**Crystals that contain tin and the search for a wanted maximum zone-centre phonon frequency without LO shift**

Which of 10 crystals that contain tin has a maximum zone-centre phonon frequency without LO shift of 383.9 cm⁻¹, within 20.0 cm⁻¹? We calculate the maximum zone-centre phonon frequency without LO shift with MACE-MPA-0 in MACE, one candidate at a time. Previous calculations provide the bulk modulus of all candidates, and the following table summarizes them.

| candidate | structure | bulk modulus (GPa) |
|---|---|---|
| MgSnS2 | P4/mmm | 55.4 |
| Ba3HfSn2O9 | P4/mmm | 141.1 |
| Zr2Sn2SeS7 | Cm | 36.5 |
| PtSiSnC | P3m1 | 104.6 |
| Sn3CO8 | C2 | 98.5 |
| Si5Sn | P3m1 | 76.3 |
| CdSnS2 | P4/mmm | 55.7 |
| Ge7Sn | P3m1 | 67.2 |
| SmFeNiSn2 | I-4m2 | 77.2 |
| LiAgPtSn | F-43m | 88.8 |

For crystals that contain tin, previous results indicate that bulk modulus and maximum zone-centre phonon frequency without LO shift mostly rise together, so that a higher bulk modulus points to a higher maximum zone-centre phonon frequency without LO shift. This serves as a guide in the search.

The first candidate is SmFeNiSn2, and its maximum zone-centre phonon frequency without LO shift comes out as 197.5 cm⁻¹. The value lies below the target. We therefore choose Sn3CO8, with a higher bulk modulus of 98.5 GPa, and obtain 1123.2 cm⁻¹. Since the result exceeds the target, the next candidate has a lower bulk modulus. We take LiAgPtSn (88.8 GPa) and find 291.5 cm⁻¹. After three runs, the search ends without a match. The results so far, together with the rule that guides the search, place the wanted crystal at a bulk modulus between 88.8 GPa and 98.5 GPa, but none of the untried candidates falls in that range. The closest result belongs to LiAgPtSn, at 291.5 cm⁻¹.